Searching crystals of space group Fm-3m for a desired maximum zone-centre phonon frequency without LO shift

The question here is which of 9 crystals of space group Fm-3m has a maximum zone-centre phonon frequency without LO shift of 696.95 cm⁻¹ to within 20.00 cm⁻¹. We calculate the maximum zone-centre phonon frequency without LO shift candidate by candidate with PBEsol, using VASP. Each candidate's volume per atom is already available from earlier calculations, and we list these values here.

| candidate | volume per atom (Å³) |
|---|---|
| K2NbBiO6 | 13.54 |
| Ba2HfPbO6 | 14.89 |
| Ba2YSbO6 | 14.81 |
| Ba2HfTiSe6 | 26.28 |
| Sr2TiGeO6 | 11.40 |
| BaSrTa2O6 | 13.33 |
| Mg2HfTiO6 | 12.03 |
| K2SnBr6 | 32.40 |
| CsLiTa2O6 | 13.01 |

Earlier work on crystals of space group Fm-3m shows that their volume per atom and maximum zone-centre phonon frequency without LO shift mostly move in opposite directions: a larger volume per atom tends to mean a lower maximum zone-centre phonon frequency without LO shift. This informs our choice.

First in line is CsLiTa2O6. Its maximum zone-centre phonon frequency without LO shift is 876.15 cm⁻¹. To bring the result down, we pick a crystal with a larger volume per atom, namely Ba2HfPbO6 (14.89 Å³), and obtain 760.61 cm⁻¹. The result exceeds the target, which points to a larger volume per atom. We therefore take Ba2HfTiSe6 (26.28 Å³) and obtain 272.31 cm⁻¹. Our results, together with the rule that guided the search, narrow the volume per atom of the wanted crystal to a window from 14.89 Å³ to 26.28 Å³. No untried candidate lies in that window, so the search ends here after three runs. The closest result was 760.61 cm⁻¹ for Ba2HfPbO6.